Finding the biaxial strain in the (001) plane that gives BeGa2O4 (P2_1/m) the wanted density

The goal is a density of 4.341 g/cm³ for BeGa2O4 (P2_1/m), within 0.007 g/cm³. We change the biaxial strain in the (001) plane and calculate the density with r2SCAN, using the unnamed code. The available settings are 0, +1.2, +2.4 and +3.6 %. No other values can be used.

First we calculate at 0 %. This gives 4.489 g/cm³. The value so far is too high. Since stretching a crystal usually lowers its density, we move to +1.2 %. It gives 4.438 g/cm³. A straight line through the last two runs reaches the target at about +3.5 %. The nearest available setting is +3.6 %. It gives 4.344 g/cm³. This is within the tolerance, so the search ends.